The question is which strain along [001] under uniaxial stress brings the band gap of Si2GeO6 (C222) to 4.503 eV, within 0.004 eV. Each run uses PBE in VASP. Only the settings -2, -1, 0, +1 and +2 % are available for runs.

Run one: 0 %, with 4.474 eV. One run cannot tell which way raises the value. A run at +1 % gives 4.441 eV. The last two runs, joined by a straight line, point to about −0.9 %. −1 % is the closest available and gives 4.490 eV. A linear estimate from the last two runs puts the target near −1.5 %. The closest setting, −2 %, yields 4.500 eV. The result lies within tolerance, and the search is complete after four runs.